### Maximum zone-centre phonon frequency without LO shift of SnO2 (P4_2/mnm) as a function of biaxial strain in the (110) plane

At which biaxial strain in the (110) plane does the maximum zone-centre phonon frequency without LO shift of SnO2 (P4_2/mnm) come to 715.77 cm⁻¹? The answer is found by calculations with PBEsol in VASP. A deviation of up to 3.00 cm⁻¹ is accepted. Only the settings -1.2, 0, +1.2 and +2.4 % are available for runs.

A first calculation is made at 0 %. It returns 733.31 cm⁻¹. Since the value is too high, the setting has to change. Which way to change it is unknown after one run. The run at -1.2 % gives 759.11 cm⁻¹. A straight line through the last two runs reaches the target at about +0.8 %. The nearest available setting is +1.2 %. The run at +1.2 % gives 713.91 cm⁻¹. The result is close enough to the target. The search finishes after three runs.